Finding the biaxial strain in the (001) plane that gives Ba2CaWO6 (Fm-3m) a chosen density

Using UPET with PET-MAD-S 1.6, we search for the biaxial strain in the (001) plane giving Ba2CaWO6 (Fm-3m) a density of 6.83 g/cm³, within 0.02 g/cm³. We can run at -1.6, -0.8, 0, +0.8 and +1.6 % only.

Starting at 0 %, the calculation yields 6.66 g/cm³. Next comes -0.8 %, chosen because stretching a crystal usually lowers its density and the value so far is too low. This run gives 6.75 g/cm³. Linearly, the last two runs point to about -1.51 %. Running at -1.6 %, the nearest available, yields 6.83 g/cm³. The search ends at -1.6 % with 6.83 g/cm³, after three runs.